The aim is to identify the volume per atom for which the pressure of CdTe (rock salt) equals 1.9 GPa to within 0.3 GPa. This is addressed by calculations with VASP at the RPBE+D4 level. Runs can be carried out at 25.979, 26.521, 26.972, 27.063 and 28.145 Å³ and at no other settings.

At 28.145 Å³, a value of -1.8 GPa is obtained. It is known that a smaller volume means a higher pressure. With the value so far too low, 26.972 Å³ was therefore calculated next, giving 0.4 GPa. The last two runs define a straight line that meets the target near 26.172 Å³. The closest setting that can be used is 25.979 Å³, which gives 2.7 GPa. Assuming a linear dependence between the last two points, the target would be reached at about 26.324 Å³. At 26.521 Å³, the nearest setting available, 1.4 GPa is obtained. The results for 25.979 Å³ and 26.521 Å³, two adjacent settings, lie on either side of 1.9 GPa, and both lie outside the tolerance. 26.521 Å³ gives the closest value, 1.4 GPa. A linear estimate between the two results places the target at about 26.313 Å³.

The calculations discussed in this section are collected below, listed in the order in which they were made.

```json
[
  {"volume per atom (Å³)": 28.145, "pressure (GPa)": -1.8},
  {"volume per atom (Å³)": 26.972, "pressure (GPa)": 0.4},
  {"volume per atom (Å³)": 25.979, "pressure (GPa)": 2.7},
  {"volume per atom (Å³)": 26.521, "pressure (GPa)": 1.4}
]
```